Screening films that contain silicon for a target work function

The search covers 11 films that contain silicon. The target is a work function of 4.694 eV with a tolerance of 0.040 eV, and each candidate is calculated singly with r2SCAN in the unnamed plane-wave code.

The starting point is the mean nearest-neighbour distance of each candidate, taken from earlier calculations. The table lists them.

| candidate | crystal structure | film | mean nearest-neighbour distance (Å) |
|---|---|---|---|
| ZrTi2NbSi4(100) | – | 10 Å, Nb at the surface | 2.5454 |
| Ti2NiPtSi2(100) | Pmn2_1 | 7.4 Å | 2.3902 |
| Zr3PtRuW2Si2(010) | – | 12 Å, Pt at the surface | 2.5897 |
| TiNi4Si2Ge(100) | – | 9 Å, Ti at the surface | 2.3299 |
| NiPdSiGe(100) | Pmn2_1 | 8.4 Å | 2.3294 |
| IrRuSiGe(110) | P4mm | 4.1 Å | 2.5188 |
| TiMo2Si6(001) | C222 | 6.5 Å | 2.5055 |
| ScZrHf2Si4(100) | – | 11 Å, Sc at the surface | 2.6012 |
| YCu2Si2(100) | I4/mmm | 5.9 Å | 2.4618 |
| NiRuSi2(100) | Pmn2_1 | 9.0 Å | 2.3012 |
| ThOs2Si2(100) | I4/mmm | 8.4 Å | 2.5056 |

Among films that contain silicon, a larger mean nearest-neighbour distance mostly goes with a smaller value of the work function, according to earlier results. The search uses this relation. For the first candidate, YCu2Si2(100), the work function is 4.232 eV. The target lies above this value. The next crystal should have a smaller mean nearest-neighbour distance, and TiNi4Si2Ge(100), at 2.3299 Å, is chosen. Its result is 3.733 eV. With TiNi4Si2Ge(100), the value moved away from the target instead of toward it. The mean nearest-neighbour distance does not account for everything. The search is continued. Since the result is too low, a candidate with a smaller mean nearest-neighbour distance is chosen. NiRuSi2(100) has a mean nearest-neighbour distance of 2.3012 Å and gives 4.695 eV. It meets the target of 4.694 eV within the tolerance. The search ends after three runs.